# Which strain along [110] under uniaxial stress gives Ca2GeO4 (I4/mmm) the volume per atom we want?

At which strain along [110] under uniaxial stress does the volume per atom of Ca2GeO4 (I4/mmm) reach 11.649 Å³, within 0.005 Å³? I answer this with PBEsol calculations in VASP 6.6.1. Keep in mind that the calculations cover just 0, +0.5, +1 and +1.5 %. Values in between were not computed.

My first run, at +1.5 %, gives 11.745 Å³. With the value too high, I look at what we know: stretching a crystal usually gives it more volume. This points me to +0.5 %, and that run gives 11.679 Å³. A straight line through the last two runs reaches the target at about +0.05 %. The nearest setting available is 0 %, and it gives 11.647 Å³. This meets the target of 11.649 Å³ within the tolerance, and the search stops.